Thickness of a hydrogen-capped film with (10-10) faces as a control on the band gap of SiGe (wurtzite)

For SiGe (wurtzite), we search for the thickness of a hydrogen-capped film with (10-10) faces that yields a band gap of 0.914 eV within 0.020 eV, running AM05 calculations in SIESTA. All calculations start from structures that PBEsol had already relaxed. We restrict the runs to 6.8, 10.1, 13.5 and 16.9 Å, and no intermediate settings are computed.

We begin at 13.5 Å and obtain 0.778 eV. We need a second point to find the direction, as the result is too low. At 6.8 Å, the calculation yields 1.128 eV.

The target lies between the results at 6.8 Å and 13.5 Å, so the next run is at 10.1 Å, between them. It gives 0.900 eV. This meets the target of 0.914 eV within the tolerance, so no further runs are needed.